Screening crystals that contain magnesium for a given value of minimum direct gap

One candidate at a time, LDA calculations in VASP give the minimum direct gap of 13 crystals that contain magnesium, with the aim of reaching 3.21 eV within 0.10 eV. Structural relaxation had been done earlier, with HSE06. The candidates are listed below together with their known mean atomic masses.

| candidate | mean atomic mass (u) |
|---|---|
| MgCd2S3 (Immm) | 58 |
| MgCu2GeSe4 (I-4) | 67 |
| Mg2GeO4 (I-42d) | 26 |
| MgSnO3 (R-3) | 38 |
| Sr2MgSb2 (Cmc2_1) | 89 |
| MgZnSe2 (I-42d) | 62 |
| MgPb2S3 (Immm) | 89 |
| MgF2 (rutile) | 21 |
| Mg2ZnSe2S (Cmc2_1) | 51 |
| Mg3BN3 (P4/mmm) | 18 |
| Mg2CdSeS2 (Cmc2_1) | 51 |
| SrMg2As2 (P-3m1) | 57 |
| Mg2AlAgS4 (I-42m) | 39 |

Since earlier results for crystals that contain magnesium show that those with a higher mean atomic mass mostly have a smaller minimum direct gap, the mean atomic mass of each candidate offered a guide to where its minimum direct gap would lie.

For the first candidate, Mg2CdSeS2, the calculated minimum direct gap is 2.12 eV. This is too low, so a crystal with a lower mean atomic mass is next: MgSnO3, whose mean atomic mass is 38 u. It gives 3.09 eV. The result lies below the target. The next candidate therefore has a lower mean atomic mass: Mg2GeO4, at 26 u, which gives 3.26 eV. This matches the target of 3.21 eV, so the search stops with this crystal.